The goal is an isotopically pure lattice thermal conductivity at 300 K of 8.70 W/(m K) for CaF2 (fluorite), with a tolerance of 0.04 W/(m K). We vary the strain along [001] under uniaxial stress and calculate each case with PBEsol in VASP. Not every setting can be computed. The runs are limited to 0, +0.5, +1 and +1.5 %.

At 0 %, the starting point, the value comes out as 9.57 W/(m K). The first setting tried was the outermost one available. The value it produced was too high. Only one direction is left open. The next run uses +1 % and returns 9.04 W/(m K).

Drawing a straight line through the last two results, we expect the target near +1.64 %. We run at +1.5 %, the closest setting available, and obtain 8.73 W/(m K). That value is near enough to the target, so we stop after three runs.